We search for the pressure at which the transverse speed of sound of CdTe (zinc blende) reaches 1.47 km/s within 0.01 km/s, using PBEsol calculations in Quantum ESPRESSO. The available settings are limited to 0, 1, 2 and 4 GPa.

The first run, at 1 GPa, gives 1.51 km/s. Since one run alone does not reveal the direction and the value is too high, we try 0 GPa next and obtain 1.55 km/s. The last two runs define a straight line that meets the target at about 2.0 GPa. We therefore calculate at 2 GPa, the nearest option, which gives 1.47 km/s. We reach the target at 2 GPa with 1.47 km/s, using three runs altogether.